For Mg6SnAs (Amm2), the share of Mg replaced by Ag is sought at which the distance to the site's neighbours equals 3.0368 Å within 0.0010 Å. All runs use LDA in SIESTA. The data cover the settings 0, 4.17, 8.33 and 16.67 % and no others.

The search begins at 16.67 %, with a result of 3.0334 Å. Too low a value at the very first setting, which lies at one end of the range, leaves settings on one side only. Of these, 4.17 % is tried next and gives 3.0504 Å. The target now lies between the results at 4.17 % and 16.67 %, so the next run is at 8.33 %, between them. It gives 3.0387 Å. Settings 8.33 % and 16.67 % sit next to each other, and their results enclose 3.0368 Å without either falling within the tolerance. Closest is 8.33 %, giving 3.0387 Å. A linear estimate puts the target at about 11.3 %.